Runs with Stillinger-Weber in LAMMPS search for the pressure that brings the mean nearest-neighbour distance of ZnSe (zinc blende) to 2.434 Å, within 0.002 Å. Runs are possible only at 0, 1, 2 and 3 GPa.

A first calculation at 0 GPa returns 2.455 Å.
So far the result is too high, and pressure usually brings the atoms closer together. That points to 1 GPa, which gives 2.442 Å.
A straight line through the last two runs reaches the target near 1.6 GPa. The nearest available setting is 2 GPa, which gives 2.430 Å.
With 1 GPa and 2 GPa adjacent and the target of 2.434 Å between their results, the search can go no further. Each misses the tolerance. The closer one is 2 GPa, giving 2.430 Å. A line through both results meets the target at about 1.7 GPa.